This search covers 10 crystals of space group P-3m1. The target elastic constant C11 is 202.20 GPa, with a tolerance of 10.00 GPa. One candidate at a time is calculated with PET-OMat-S, using UPET 0.3.1. The formation energy of every candidate is known from earlier calculations. It is shown below.

| candidate | formation energy (eV/atom) |
|---|---|
| CrNiP2 | -0.456 |
| Al6Co3AgIr2 | -0.578 |
| Ag2Pb3 | 0.087 |
| CoPd2Si6 | -0.299 |
| Ni2HgSe3 | -0.262 |
| Ti2RuC2N | -0.641 |
| NiPtTe2 | -0.216 |
| CrMo3N4 | -0.500 |
| In3CuAu2Sn6 | -0.031 |
| Co2PtSi6 | -0.453 |

Among crystals of space group P-3m1, a higher formation energy mostly goes with a lower elastic constant C11. Earlier results show this. We use it to choose the next candidate. Ti2RuC2N is the first candidate. It gives an elastic constant C11 of 417.86 GPa. This result is too high. A crystal with a higher formation energy is tried next. That is CoPd2Si6, with a formation energy of -0.299 eV/atom. It gives 197.44 GPa. This crystal meets the target within the tolerance. No further candidates are needed.